The pressure required for a chosen volume per atom in SiS2 (2H-MoS2 type)

The problem is to find the pressure at which the volume per atom of SiS2 (2H-MoS2 type) reaches 16.33 Å³, within 0.30 Å³. Calculations with PBE+D3(BJ) in the unnamed plane-wave code are used to answer it. Only the settings -1, 0, 4.2, 9, 18 and 30 GPa may be used for runs. Intermediate values are not accessible.

We begin at 18 GPa, which yields 14.04 Å³. Because pressure lowers the volume per atom, a result that is too low tells us on which side of the current setting to look. The next run uses 9 GPa and yields 15.16 Å³. A straight line through the last two runs reaches the target at about −0.4 GPa. The nearest available setting is 0 GPa, which gives 17.50 Å³. Drawing a straight line through the two most recent points, we expect the target at roughly 4.5 GPa. The closest setting we can use is 4.2 GPa. It gives 16.15 Å³. This lies within the tolerance of the target, and the search ends here after four runs.